For SiGe2C (P-4m2) I looked for the biaxial strain in the (001) plane that gives a mean nearest-neighbour distance of 2.132 Å, accepting a deviation of up to 0.003 Å. The calculations were done with PBEsol in Quantum ESPRESSO. Only the following settings can be run: -3, -1.5, 0, +1.5 and +3 %.

My first setting was 0 %, which gives 2.141 Å. It is known that stretching a crystal usually moves its atoms apart. The value I have is too high, so I stepped to -3 % on the appropriate side and obtained 2.110 Å. A straight line through the last two runs reaches the target at about -0.9 %. The nearest available setting is -1.5 %, which gives 2.125 Å. The search ends without a match. Between the neighbouring settings -1.5 % and 0 % the result crosses 2.132 Å, but neither run is within tolerance. I record -1.5 % as the closest, with 2.125 Å, and estimate by straight-line interpolation that 2.132 Å would be reached at about -0.8 %.

All runs from the steps above appear below in chronological order.

| strain (%) | mean nearest-neighbour distance (Å) |
|---|---|
| 0 | 2.141 |
| -3 | 2.110 |
| -1.5 | 2.125 |